## Screening crystals that contain molybdenum by formation energy

The question: which of 11 crystals that contain molybdenum has a formation energy of -0.52 eV/atom, within 0.09 eV/atom? The formation energy is calculated with PBE in CP2K, one candidate at a time.

The mean atomic mass is available for all candidates:

| candidate | structure | mean atomic mass (u) |
|---|---|---|
| HfMoO5 | Pm | 51 |
| TiAlMo | P3m1 | 57 |
| TaMo | Cmmm | 138 |
| AlMo4P2C | P-3m1 | 61 |
| SrMgMoPbO6 | I-4 | 51 |
| W2Mo | I4/mmm | 155 |
| HfTa2W2MoC6 | Pm | 90 |
| AlOs2Mo | Heusler | 126 |
| TiMoSi2 | Pmn2_1 | 50 |
| Na2MoO4 | spinel | 29 |
| ReMoO6 | P4/mmm | 47 |

For crystals that contain molybdenum, mean atomic mass and formation energy tend to rise together. A higher mean atomic mass mostly means a higher formation energy. This trend steers the search.

1. The search begins with TaMo, which gives -0.11 eV/atom.
2. The last result is too high. So the next candidate has a lower mean atomic mass: AlOs2Mo, at 126 u. It gives -0.09 eV/atom.
3. AlOs2Mo did not behave as the rule of thumb predicts. Its result is further from the target. The mean atomic mass is only part of the picture. We are above the target. We pick a crystal with a lower mean atomic mass. That is HfTa2W2MoC6, with 90 u, and it gives -0.38 eV/atom.
4. Drawing a straight line through the last two results gives about 73 u for the mean atomic mass. Of those left, AlMo4P2C (61 u) is nearest: -0.26 eV/atom.
5. This goes against the rule of thumb: AlMo4P2C lies further from the target. The mean atomic mass alone does not decide the outcome. We go on. We are above the target. We pick a crystal with a lower mean atomic mass. That is TiMoSi2, with 50 u, and it gives -0.50 eV/atom.

TiMoSi2 gives -0.50 eV/atom, close enough to -0.52 eV/atom. We stop here, after five runs.